We want to find the share of Te replaced by S at which the lattice parameter a of ZnCd2Te3 (C2) reaches 13.8456 Å, within 0.0800 Å. To answer this, we run calculations with PET-MAD-S 1.6+D3(BJ) in UPET. We can only run the calculations at 0, 16.7, 50, 83.3 and 100 %.

The search starts at 0 %, where the result is 14.1423 Å. I start at one end of the range, and the result is too high. This leaves settings on one side only. With 16.7 %, the value becomes 13.8520 Å. The search stops here, with two runs in total, because this value matches 13.8456 Å closely enough.